Calculations with r2SCAN in GPAW were used to establish the pressure at which Al2GaAs2P (P3m1) attained a lattice parameter a of 3.970 Å, with a tolerance of 0.002 Å. The grid of settings comprised 0, 0.5, 1 and 2 GPa only.

At 2 GPa, the initial calculation yielded 3.939 Å. The run so far had given a value that was too low. The next setting, 0.5 GPa, was taken on the side indicated because pressure usually shortens the lattice parameters. It yielded 3.962 Å. A linear estimate from the last two runs placed the target near −0.02 GPa, so the next run was made at 0 GPa, the closest available setting. It gave 3.970 Å. The value was within the tolerance, and the search was complete after three runs.